Task: among 9 crystals of space group F-43m that contain antimony, find one with a mean nearest-neighbour distance of 2.62 Å, within 0.03 Å. Each candidate is calculated separately with MACE-MPA-0 in MACE. For every candidate, the mean atomic mass is already available:

| candidate | mean atomic mass (u) |
|---|---|
| BaCaYSbO6 | 48.41 |
| Mn2CoSb | 72.64 |
| Li2AgSb | 60.88 |
| Mn2FeSb | 71.87 |
| KSrNbSbO6 | 43.74 |
| Li2PtSb | 82.68 |
| Li5SbO | 24.64 |
| SrCaDySbO6 | 50.80 |
| CsRbAgSbCl6 | 66.07 |

In earlier results for crystals of space group F-43m that contain antimony, crystals with a higher mean atomic mass mostly show a larger mean nearest-neighbour distance. That is the rule used here to select candidates.

1. Starting with BaCaYSbO6, the result is 2.22 Å.
2. Too low. A higher mean atomic mass is needed, so Mn2FeSb (71.87 u) is next, giving 2.60 Å.

Since the result lies within the tolerance, the search is over and this crystal is the one sought.